# A target formation energy among crystals that contain niobium

One at a time, 9 crystals that contain niobium are calculated with PBE+D3(BJ) in VASP 6.6.1 until one gives a formation energy of -0.62 eV/atom within 0.02 eV/atom. The table below lists the volume per atom of each candidate, known from earlier calculations.

```
candidate    structure  volume per atom (Å³)
NbSn3S8          P-3m1                21.933
NbAgP2Se6           C2                23.055
NbPCl             P3m1                18.783
ZrHfNbSe6         P3m1                22.962
Ta2NbWSe2S6         Pm                19.163
NbVO4            P-6m2                11.354
Nb2TeS3         Pmn2_1                20.496
NbSbN2Cl2          R3m                17.342
TaNbTe2Se2        P3m1                23.523
```

Within crystals that contain niobium, previous results link a larger volume per atom mostly to a higher formation energy. The next candidate is chosen with this in mind. The first candidate, Ta2NbWSe2S6, gives a formation energy of -1.01 eV/atom. Next is NbSn3S8, whose volume per atom of 21.933 Å³ is larger. Its result is -0.61 eV/atom. The result matches the target of -0.62 eV/atom, so this crystal is the one sought.